Finding the biaxial strain in the (100) plane that gives YBiSeO2 (Cmcm) the wanted volume per atom

Problem: at which biaxial strain in the (100) plane does the volume per atom of YBiSeO2 (Cmcm) reach 17.897 Å³, to within 0.050 Å³? We answer this with PBEsol calculations in the unnamed code. Keep in mind that calculations are available only at -1.2, 0, +1.2 and +2.4 %, so the answer has to be one of these settings.

We start at 0 % and obtain 17.591 Å³.
So far the result is too low. Recall that stretching a crystal usually gives it more volume. Following that, we try +1.2 % next and obtain 17.897 Å³.
This is within the tolerance, so the search stops here.